To determine at which share of As replaced by P the lattice parameter a of CaCdAsCl (P-6m2) comes to 4.664 Å (within 0.004 Å), we performed a series of PBE+D4 calculations with CP2K. Runs can be carried out only at 0, 25, 50, 75 and 100 %, with no intermediate settings.

Starting at 0 %, we obtain 4.688 Å.

With the first run placed at one end of the range of settings and its result too high, all remaining candidates lie on a single side. Among them, 25 % comes next, and it gives 4.666 Å.

Since this is within the tolerance, the search is complete after two runs.